### Which of the crystals that contain fluorine reaches a chosen static permittivity

Using r2SCAN in the unnamed plane-wave code, we calculate the static permittivity of 11 crystals that contain fluorine one after the other until one reaches 4 within 1.

The following table gives, for every candidate, the minimum direct gap known from earlier calculations.

```
candidate   structure  minimum direct gap (eV)
Ba2CuO2F         R-3m                    2.548
ZrZnF6            R-3                    6.777
K2SiF6          Fm-3m                    8.602
SrF2            P-62m                    7.699
Ca2CdSe2F2      P-4m2                    2.537
RbPF6             R-3                    8.566
CaF2         fluorite                    8.293
MgF2         fluorite                    8.029
CaClF        P6_3/mmc                    6.225
BaF2             Pnma                    7.748
PbF2         fluorite                    5.073
```

The choice of the next candidate follows a trend seen in earlier results for crystals that contain fluorine: a larger minimum direct gap mostly comes with a lower static permittivity.

For Ba2CuO2F, our first candidate, the calculation yields 11. We are above the target and move to PbF2, whose minimum direct gap of 5.073 eV is larger. This gives 31. The result for PbF2 moves away from the target, against the rule of thumb, so the minimum direct gap is not all that counts. We continue the search. Since the result exceeds the target, the next candidate has a larger minimum direct gap. We take K2SiF6 (8.602 eV) and find 5. Here the result agrees with the target of 4, which identifies this crystal as the one sought.